One of 12 crystals that contain cadmium is wanted with a minimum direct gap of 0.60 eV, within 0.07 eV. Candidates are calculated one at a time with PW91, using SIESTA.

The table below gathers the formation energy of each candidate, taken from earlier calculations.

| candidate | formation energy (eV/atom) |
|---|---|
| CdZnS2 (P-3m1) | −0.567 |
| Cd4PTe2Br (Pmm2) | −0.388 |
| CdZnS2 (R3m) | −0.748 |
| Zn3CdO4 (Cm) | −1.367 |
| ZnCdTe2 (R3m) | −0.366 |
| Cd4HgTe5 (R3m) | −0.371 |
| Mg3CdO4 (P3m1) | −2.365 |
| Mg3CdS4 (Amm2) | −1.256 |
| Mg3CdO4 (Cm) | −2.268 |
| Be4CdS5 (R3m) | −0.943 |
| Mg2ZnCdO4 (P4mm) | −1.989 |
| MgCd4SeS4 (R3m) | −0.847 |

Earlier results for crystals that contain cadmium offer a useful guide: among them, a higher formation energy mostly goes with a smaller minimum direct gap. That pattern shapes the choice of which candidate to try.

The calculation begins with Be4CdS5 and returns 1.86 eV. Since the value is above the target, the search moves to a crystal with a higher formation energy, namely ZnCdTe2 (−0.366 eV/atom), which gives 0.63 eV. This result is close enough to the target of 0.60 eV, which makes this crystal the one sought.